## Finding the thickness of a film with (001) faces that gives Fe (bcc) its target net spin moment per atom

This memo tracks a search: for Fe (bcc), what thickness of a film with (001) faces brings the net spin moment per atom to 2.56 μB within 0.02 μB? Each run uses PBE in FLEUR. Before these calculations, the structures were relaxed with a different method, PBEsol. The choice is restricted to the settings we can actually run, which are 4.3, 7.2, 10.1 and 12.9 Å.

We start at 10.1 Å and get 2.42 μB. Since the result is too low and a single run gives no direction, we add a run at 12.9 Å, which gives 2.34 μB. That moved away from the target, so we switch to the other side and try 7.2 Å. Result: 2.56 μB. Good enough: it is inside the tolerance band around 2.56 μB, so no further runs are needed.